# Screening films that contain magnesium by ionisation energy

The runs below search 12 films that contain magnesium for one with an ionisation energy of 5.56 eV, within 0.10 eV. Candidates are taken in turn, and each is calculated with HSE06 in VASP.

Earlier calculations supply the band gap of the candidates, and the table below gathers these values.

```
candidate           crystal structure    film  band gap (eV)
MgNiO3(0001)                      R-3   4.5 Å           3.26
Mg2SbN3(100)                   Cmc2_1  15.4 Å           2.75
La2MgHfO6(11-20)                  R-3  11.4 Å           5.17
Mg2Zn3TeSe4(11-20)                R3m   8.2 Å           2.96
Mg2CdSe3(010)                      Cc  12.7 Å           3.10
Mg2C(111)                antifluorite  12.5 Å           1.38
BaMg2As2(11-20)                 P-3m1  11.2 Å           1.67
Mg2ZnCd2S5(100)                  Imm2   8.0 Å           3.29
MgZnSe2(110)                    I-42d   8.2 Å           3.36
MgGeO3(10-11)                     R-3  16.4 Å           4.33
Sr2MgSb2(010)                  Cmc2_1   8.8 Å           1.34
Mg2CdHgTe4(11-20)                P3m1  11.4 Å           2.13
```

For films that contain magnesium, earlier results show that the band gap and the ionisation energy mostly rise together, with a larger band gap usually meaning a higher ionisation energy. This pattern guided which candidates were tried.

The search starts with Mg2C(111), whose ionisation energy comes out at 3.25 eV. That result is too low, so the next candidate is a crystal with a larger band gap: MgZnSe2(110), whose band gap is 3.36 eV. It gives 6.65 eV. From a straight line through the previous two points, the target should correspond to a band gap of about 2.73 eV. The candidate nearest to this is Mg2SbN3(100), with 2.75 eV, which gives 5.59 eV. This crystal is the one that was looked for, and the search stopped here.